I used PET-OMat-S+D3(BJ) in UPET to find which of 10 crystals of space group Cm reaches a density of 5.730 g/cm³. The tolerance was 0.200 g/cm³, and each run covered one candidate. Below is the mean atomic mass of each candidate, known before the search.

| candidate | mean atomic mass (u) |
|---|---|
| InBi2SbS6 | 84.7 |
| BiSbS3 | 85.4 |
| In4Bi2Te8Se | 131.8 |
| Al3GaIn2P6 | 47.2 |
| InBi2SbTe6 | 142.0 |
| AlB5PN5 | 15.2 |
| Mg4TeSe3 | 57.7 |
| In4TeSe2S | 97.1 |
| Mg5PbTeSe4S | 67.0 |
| WMoTe4 | 131.7 |

I went by a trend seen in earlier results for crystals of space group Cm. Those with a higher mean atomic mass mostly have a higher density. I started with Al3GaIn2P6, which gives 3.585 g/cm³. The value is too low. Next came BiSbS3, with a higher mean atomic mass of 85.4 u. That gives 5.728 g/cm³. That matches the target of 5.730 g/cm³. The search ends with this crystal, after two runs.